Target: a band gap of 1.24 eV, within 0.09 eV. Candidates: 16 films that contain zinc. Method: PBEsol in GPAW 26.7.0, one candidate per run.

For each candidate, the mean nearest-neighbour distance from earlier calculations is as follows:

```json
[
  {"candidate": "Ta2ZnO6(001)", "crystal structure": "C2", "film": "17.5 Å", "mean nearest-neighbour distance (Å)": 1.8723},
  {"candidate": "ZnAl2AgPd2(110)", "crystal structure": "–", "film": "8 Å, Ag at the surface", "mean nearest-neighbour distance (Å)": 2.5119},
  {"candidate": "Zn2CdS3(110)", "crystal structure": "Cmc2_1", "film": "17.5 Å", "mean nearest-neighbour distance (Å)": 2.3299},
  {"candidate": "ZnCdHgTe3(100)", "crystal structure": "Imm2", "film": "6.7 Å", "mean nearest-neighbour distance (Å)": 2.6893},
  {"candidate": "ZnSe(11-20)", "crystal structure": "wurtzite", "film": "11.9 Å", "mean nearest-neighbour distance (Å)": 2.4020},
  {"candidate": "Zn2CdTe2Se(11-20)", "crystal structure": "P3m1", "film": "6.4 Å", "mean nearest-neighbour distance (Å)": 2.5286},
  {"candidate": "ZnGeAsP(11-20)", "crystal structure": "R3m", "film": "3.9 Å", "mean nearest-neighbour distance (Å)": 2.2872},
  {"candidate": "Zn2GeSn2O8(100)", "crystal structure": "C2/m", "film": "5.2 Å", "mean nearest-neighbour distance (Å)": 1.9282},
  {"candidate": "ZnCu2GeSe2S2(110)", "crystal structure": "Pmn2_1", "film": "10.0 Å", "mean nearest-neighbour distance (Å)": 2.2670},
  {"candidate": "ZnCd2SeS2(100)", "crystal structure": "I-4m2", "film": "6.1 Å", "mean nearest-neighbour distance (Å)": 2.4150},
  {"candidate": "ZnBeTeS(010)", "crystal structure": "Cm", "film": "7.7 Å", "mean nearest-neighbour distance (Å)": 2.2144},
  {"candidate": "Zr2Hf2ZnCd(110)", "crystal structure": "–", "film": "9 Å, Cd at the surface", "mean nearest-neighbour distance (Å)": 2.8185},
  {"candidate": "ZnTe(10-10)", "crystal structure": "P6_3mc", "film": "12.4 Å", "mean nearest-neighbour distance (Å)": 2.5517},
  {"candidate": "ZnCdTeSe(11-20)", "crystal structure": "P3m1", "film": "8.6 Å", "mean nearest-neighbour distance (Å)": 2.4987},
  {"candidate": "ZnP2(100)", "crystal structure": "Pna2_1", "film": "9.2 Å", "mean nearest-neighbour distance (Å)": 2.2247},
  {"candidate": "LiZnSnAs2(11-20)", "crystal structure": "–", "film": "8 Å, Zn at the surface", "mean nearest-neighbour distance (Å)": 2.5270}
]
```

Among films that contain zinc, earlier results link a larger mean nearest-neighbour distance to a smaller band gap in most cases. The search uses this. Candidate one is Zn2GeSn2O8(100), at 2.28 eV. Since the result lies above the target, ZnBeTeS(010) comes next, with a larger mean nearest-neighbour distance of 2.2144 Å. Its value is 2.27 eV. A larger mean nearest-neighbour distance should lower the result, so ZnCdTeSe(11-20) (2.4987 Å) follows and gives 1.68 eV. The last two results, joined by a straight line, place the target at a mean nearest-neighbour distance of about 2.7107 Å. ZnCdHgTe3(100), at 2.6893 Å, is nearest and gives 1.19 eV. ZnCdHgTe3(100) meets the target with 1.19 eV, after four runs.